Question: what biaxial strain in the (001) plane gives SrAg2 (Imma) a mean nearest-neighbour distance of 3.0200 Å, within 0.0007 Å? The runs below use PBE as implemented in VASP. Available settings: 0, +1, +2 and +3 %. Calculations at other settings are not possible.

Run one, at 0 %: 3.0033 Å. My current result is too low, and stretching a crystal usually moves its atoms apart. I therefore chose +1 % and obtained 3.0126 Å. Drawing a straight line through the last two results puts the target near +1.8 %. At +2 %, the nearest setting, I obtain 3.0200 Å. This meets the target within the tolerance, which ends the search after three runs.